### Screening crystals of four elements for a target Young's modulus

Which of 11 crystals of four elements has a Young's modulus of 155 GPa, within 10 GPa? We calculate the Young's modulus for one candidate at a time with PBEsol in the unnamed code.

Earlier calculations provide the following values of the volume per atom for the candidates.

| candidate | volume per atom (Å³) |
|---|---|
| RbPb2AsBr2 (P-6m2) | 32.47 |
| MgSiSbAs (I2_12_12_1) | 26.36 |
| MgTiCo6C2 (P4/mmm) | 10.26 |
| Mg2ZnCdTe4 (Pm) | 32.14 |
| NiAuPdSn (P3m1) | 17.70 |
| Ba8As4H2O (I4/mmm) | 29.72 |
| SrCdSnH2 (P3m1) | 18.40 |
| Cs2GePbI6 (Fm-3m) | 44.08 |
| Sc2AlGaN4 (Cm) | 10.09 |
| Al2GaCu3S6 (C2/m) | 18.49 |
| LiLuRhSb (F-43m) | 17.03 |

For crystals of four elements, earlier results indicate that the volume per atom and the Young's modulus mostly move in opposite directions. The search therefore picks candidates by their volume per atom. The search begins with Mg2ZnCdTe4. Its Young's modulus comes out at 37 GPa. This is too low, so the next candidate has a smaller volume per atom: Al2GaCu3S6, at 18.49 Å³. It gives 64 GPa. The result lies below the target. We move to a smaller volume per atom and take MgTiCo6C2 (10.26 Å³), which yields 294 GPa. From a straight line through the two latest points, the target lies at a volume per atom of about 15.23 Å³. Among the rest, LiLuRhSb with 17.03 Å³ is closest. It returns 150 GPa. This meets the target of 155 GPa, and the search stops after four runs.